The density of states near the Fermi level of LiCdPt6 (P4/mmm) is to be brought to 0.69 states/eV per atom, within 0.01 states/eV per atom. The required share of Pt replaced by Pd is found by runs with r2SCAN, done in the unnamed plane-wave code. Only the settings 0, 25, 58.3, 83.3 and 100 % are available for runs.

At 83.3 %, a first value of 0.76 states/eV per atom is obtained. Too high a value is obtained. One run does not show the direction. A second run is therefore made at 25 %, with 0.72 states/eV per atom. The step went the right way. It fell short, so 0 % is taken next. It gives 0.69 states/eV per atom. The tolerance is met, so no further runs are needed.